The runs below seek the pressure at which CdHgTeS (R3m) has a density of 6.866 g/cm³, within 0.010 g/cm³. All of them were carried out with Stillinger-Weber in LAMMPS 22 Jul 2025. Runs can be carried out at 0, 0.5, 1 and 1.5 GPa and at no other settings.

The search begins at 0 GPa, where the result is 6.740 g/cm³.

The result up to here was too low. Given that pressure raises the density, the appropriate next setting was 1 GPa, and it gave 6.870 g/cm³.

The result falls within the tolerance around the target 6.866 g/cm³, which ended the search after two runs.

By interpolation between the calculated points, the value would be exactly 6.866 g/cm³ at about 0.969 GPa.